Search over 9 crystals of space group P4/mmm that contain iodine for a minimum direct gap of 3.760 eV, within 0.100 eV. One PBEsol calculation per candidate, run in SIESTA 5.4.2. From earlier calculations, the formation energy of each candidate is known:

| candidate | formation energy (eV/atom) |
|---|---|
| CsRbCa2I6 | -1.92 |
| RbAg3IBrCl2 | -0.71 |
| CsKICl | -1.95 |
| CsRbPb2I6 | -1.27 |
| CsRbGe2I6 | -1.15 |
| CsRbSr2I6 | -1.95 |
| CsNaICl | -1.74 |
| CsCuICl | -0.64 |
| Cs3RbIBrCl2 | -2.09 |

In earlier results for crystals of space group P4/mmm that contain iodine, formation energy and minimum direct gap mostly move in opposite directions: a higher formation energy goes with a smaller minimum direct gap. The next candidate is chosen on that basis. Starting with CsCuICl: 0.695 eV. The result is too low. Moving to a lower formation energy, CsRbCa2I6 at -1.92 eV/atom gives 3.839 eV. That is within the tolerance around the target of 3.760 eV, so this crystal is the answer. The search took two runs.